# Screening crystals of three elements for net spin moment per atom

Among 11 crystals of three elements, one with a net spin moment per atom of 0.29 μB within 0.06 μB is sought. Candidates are calculated one after another using r2SCAN in the unnamed code. A relaxation with PBE preceded these calculations and supplied the crystal structures.

Earlier calculations give the density of states near the Fermi level of each candidate, as listed in the following table.

| candidate | DOS within 0.2 eV of the Fermi level (states/eV per atom) |
|---|---|
| ScHf2V (Pmm2) | 0.826 |
| NiCu2Ru (Cm) | 0.807 |
| RuBiO3 (R3m) | 0.319 |
| Mn2AlAs (P2_1) | 0.506 |
| SmSbTe (P4/nmm) | 1.179 |
| FeCoNi (I4mm) | 0.766 |
| Ni2PdPt (Pmmm) | 1.161 |
| Ag2Ir3Ru5 (Cmmm) | 0.990 |
| FeCoB2 (P2_1/m) | 0.471 |
| LaErO3 (P3m1) | 1.115 |
| CoNiSi2 (Pmm2) | 0.243 |

For crystals of three elements, previous results show a larger net spin moment per atom in most cases where the density of states near the Fermi level is higher. This relation directs the search.

For the first candidate, Ag2Ir3Ru5, the calculation gives 0.49 μB.

This is too high, so a crystal with a lower density of states near the Fermi level is taken next: ScHf2V, whose density of states near the Fermi level is 0.826 states/eV per atom. It gives 0.42 μB.

By a linear estimate, the target corresponds to a density of states near the Fermi level of about 0.521 states/eV per atom. Mn2AlAs, whose density of states near the Fermi level of 0.506 states/eV per atom is nearest among the remaining candidates, yields 1.19 μB.

Contrary to the guide, the result for Mn2AlAs lies further from the target. The density of states near the Fermi level alone does not decide the outcome, so the search proceeds. Since the result is too high, RuBiO3 is chosen next for its lower density of states near the Fermi level (0.319 states/eV per atom). Its calculation yields 0.20 μB.

A result below the target calls for a crystal with a higher density of states near the Fermi level. The next candidate, FeCoB2 (0.471 states/eV per atom), gives 0.31 μB.

The result matches the target of 0.29 μB within the tolerance, so this is the crystal that was looked for.